# Finding the biaxial strain in the (001) plane that gives Ba3In2O6 (I4/mmm) the wanted volume per atom

We seek the biaxial strain in the (001) plane at which Ba3In2O6 (I4/mmm) attains a volume per atom of 16.640 Å³ to within 0.020 Å³, determining it through PBEsol calculations in Quantum ESPRESSO. Only the settings -2.4, -1.6, -0.8 and 0 % are accessible to the calculations, which restricts the comparison to these points.

A calculation at 0 % provides the starting value of 17.121 Å³. The result so far was too high, and since stretching a crystal usually gives it more volume, the next run used −1.6 %, which gave 16.789 Å³. The last two results, joined by a straight line, point to a setting of about −2.32 %. The nearest one, −2.4 %, gives 16.628 Å³. This value is within the tolerance of the target, so no further runs were needed, and the search was complete after three runs.